Among 10 crystals that contain carbon, a crystal with a Fermi velocity of 6.98 ×10⁵ m/s ± 0.20 ×10⁵ m/s is sought. Candidates are calculated one after another using Quantum ESPRESSO at the rev-vdW-DF2 level. The geometries were taken from an earlier relaxation with PBE. The mean atomic mass is known for all candidates, as shown in the table.

\begin{tabular}{lr}
\hline
candidate & mean atomic mass (u) \\
\hline
TaWPC (P3m1) & 101.94 \\
NbWC2 (R-3m) & 75.19 \\
TaNbC2 (R-3m) & 74.47 \\
Ti2CN (P4/mmm) & 30.44 \\
TaNbSiC (R3m) & 78.49 \\
Hf2CN (P4/mmm) & 95.75 \\
HfTaSiC (R3m) & 99.88 \\
ZrTaSiC (R3m) & 78.07 \\
ZrWBC (R3m) & 74.47 \\
TaWCN (P3m1) & 97.70 \\
\hline
\end{tabular}

In earlier results for crystals that contain carbon, the mean atomic mass and the Fermi velocity mostly move in opposite directions: a higher mean atomic mass goes with a lower Fermi velocity. This trend is used in selecting the next candidate.

TaNbC2 was calculated first and yielded 7.29 ×10⁵ m/s. To bring the value down, the search moved to a higher mean atomic mass: ZrTaSiC, with 78.07 u, gave 4.04 ×10⁵ m/s. Being below the target, the result points to a lower mean atomic mass. For NbWC2 (mean atomic mass 75.19 u), the calculation gave 6.84 ×10⁵ m/s. The search concludes with NbWC2, for which 6.84 ×10⁵ m/s is obtained, within tolerance of the target.